For CdTe (zinc blende), the task is to locate the strain along [110] under uniaxial stress that gives a volume per atom of 34.49 Å³, with a tolerance of 0.02 Å³. The runs are done with MS2 in VASP. We cannot choose the setting freely, because runs are possible only at -1.6, -0.8, 0, +0.8 and +1.6 %.

Our first run is at -1.6 %. It gives 34.40 Å³. Our current result is too low. We know from physics that stretching a crystal usually gives it more volume. This points to 0 % as the next setting, and the calculation gives 34.59 Å³. A straight line through the last two runs reaches the target at about -0.84 %. The nearest setting available is -0.8 %, which gives 34.50 Å³. With this value inside the tolerance, the search is complete after three runs.